Finding the pressure that gives SN (P2_1/c) the wanted density

This page tracks a search: what pressure brings the density of SN (P2_1/c) to 2.537 g/cm³, to within 0.030 g/cm³? The calculations use HSE06+D3 in VASP 6.6.1. We can run the calculations only at 0, 1.5, 3 and 6 GPa.

Starting at 0 GPa, we obtain 2.100 g/cm³. With the value too low, we turn to 3 GPa, because pressure raises the density. This run gives 2.531 g/cm³. The result falls within the tolerance, and we stop after two runs.